**Tuning TaNb3C4 (Cmmm) to a target volume per atom by way of the biaxial strain in the (001) plane**

Goal: find the biaxial strain in the (001) plane at which the volume per atom of TaNb3C4 (Cmmm) reaches 11.120 Å³, within 0.030 Å³. Calculations with MACE-MPA-0 in MACE answer this. We can run at -2, -1, 0, +1 and +2 %, nothing in between.

First run at 0 % gives 11.370 Å³. Stretching a crystal usually gives it more volume. With the current value too high, that points to −2 %, which gives 11.101 Å³. The search ends with this run, as the result lies within the tolerance. By interpolation between the runs, the setting for exactly 11.120 Å³ is about −1.86 %.